**Controlling the lattice parameter b of CrSBr (single layer) through the share of Cr replaced by Co**

To determine the share of Cr replaced by Co at which CrSBr (single layer) attains a lattice parameter b of 4.673 Å, within 0.020 Å, a series of PET-OMat-S calculations was carried out in UPET 0.3.1. Calculations are available only at 0, 25, 50, 75 and 100 %, so the search is confined to these settings.

The first calculation, at 0 %, gives 4.744 Å. With the first run placed at one end of the range of settings and its result too high, the remaining candidates all lay on one side, and the following run, at 50 %, gave 4.584 Å. The straight line connecting the two latest results crosses the target at about 22 %, and the nearest available choice, 25 %, gives 4.668 Å. This lies within the tolerance, and the search ended there.